Sequential HSE06@PBE calculations in GPAW are used to identify, among 15 crystals of space group P1, a crystal with a band gap of 0.82 eV within 0.20 eV. Geometries were taken from a preceding PBEsol relaxation.

Known values of mean atomic mass for all candidates are as follows.

```json
[
  {"candidate": "Si4GeSnN8", "mean atomic mass (u)": 29.70},
  {"candidate": "Ta3NbN4O4", "mean atomic mass (u)": 62.98},
  {"candidate": "Si2SnS5O", "mean atomic mass (u)": 39.02},
  {"candidate": "SiGe2SnO8", "mean atomic mass (u)": 35.00},
  {"candidate": "ZrHf2Sn3N8", "mean atomic mass (u)": 65.46},
  {"candidate": "Si3Ge5SnPb", "mean atomic mass (u)": 77.33},
  {"candidate": "Ge2SnPbBi4Te10", "mean atomic mass (u)": 143.50},
  {"candidate": "ZnBe2Cd3Se6", "mean atomic mass (u)": 74.54},
  {"candidate": "Al2GaIn3As4P2", "mean atomic mass (u)": 69.15},
  {"candidate": "CdHg5Te6", "mean atomic mass (u)": 156.75},
  {"candidate": "ZrHfSiO6", "mean atomic mass (u)": 43.75},
  {"candidate": "GaIn5As2P4", "mean atomic mass (u)": 76.46},
  {"candidate": "Mg2Zn4CdSnO8", "mean atomic mass (u)": 41.83},
  {"candidate": "In2Se2S", "mean atomic mass (u)": 83.93},
  {"candidate": "Mg4Zr2SiGeN8", "mean atomic mass (u)": 30.78}
]
```

Previous results for crystals of space group P1 establish a tendency for the band gap to be smaller where the mean atomic mass is higher. The search makes use of this.

Starting with Al2GaIn3As4P2, the band gap is 1.46 eV. Since the result is too high, the next candidate has a higher mean atomic mass. Si3Ge5SnPb, with 77.33 u, gives 0.72 eV. As this result lies within tolerance of the target value, this crystal is the one sought.